This search goes through 15 crystals of space group P4/mmm that contain silver to find one with a mean nearest-neighbour distance of 2.5125 Å within 0.0200 Å. Candidates are calculated one by one using r2SCAN in VASP 6.6.1.

For every candidate, the mean atomic mass is known beforehand and listed here.

```
candidate      mean atomic mass (u)
Al2CoAg                       55.19
MgZnAg6                       92.11
La2TlCdAg4                   128.26
Mg3Ag2P2Te                    59.78
InAg6Si                       98.77
NaSc2AgTe2Se2                 79.24
GaAgRe2                      137.50
AlAgRe2                      126.82
La2CuAg                      112.31
Ag2BrCl                       82.77
Al4Ni3Ag                      48.98
Mg3Ag2P2S                     47.83
ZnAgH2                        43.82
InAgRe2                      148.78
NbCo2Ag                       79.66
```

Within crystals of space group P4/mmm that contain silver, earlier results link the two properties. Crystals with a higher mean atomic mass mostly have a larger mean nearest-neighbour distance, and we pick the next candidate with this in mind.

For NbCo2Ag, the first crystal we try, the result is 2.6087 Å. Since the result is too high, the next candidate should have a lower mean atomic mass. We take Mg3Ag2P2Te (59.78 u) and get 2.8039 Å. The result for Mg3Ag2P2Te breaks the rule of thumb, a reminder that the mean atomic mass is not the only factor. The search continues. We are above the target. The next crystal, ZnAgH2, has a lower mean atomic mass (43.82 u) and gives 1.9114 Å. From a straight line through the last two results, the target should sit at a mean atomic mass of about 54.57 u. Al2CoAg, with 55.19 u, is the nearest remaining candidate and gives 2.5450 Å. Drawing a straight line through the last two points, we expect the target near a mean atomic mass of 54.61 u. We pick Al4Ni3Ag (48.98 u), the nearest remaining, and get 2.5134 Å. This is the one we were looking for, found after five runs.